Our aim was to tune the strain along a shortest lattice vector under uniaxial stress until the minimum direct gap of W3Se2S4 (single layer) came within 0.020 eV of 1.764 eV. All runs were done in VASP 6.6.1 with PBEsol. Our choice was restricted to the settings we could actually run, which were -3, -1.5, 0, +1.5 and +3 %.

The first run, at -3 %, gives 2.045 eV. The value from the first run, at the extreme setting, was too high. With only one direction left to go, we moved on to -1.5 %. This run gave 1.950 eV.

Following a straight line through the two latest points, the target should be at roughly +1.4 %. At +1.5 %, the closest setting available, we get 1.776 eV. That lies within the tolerance of the target, so no more runs are needed.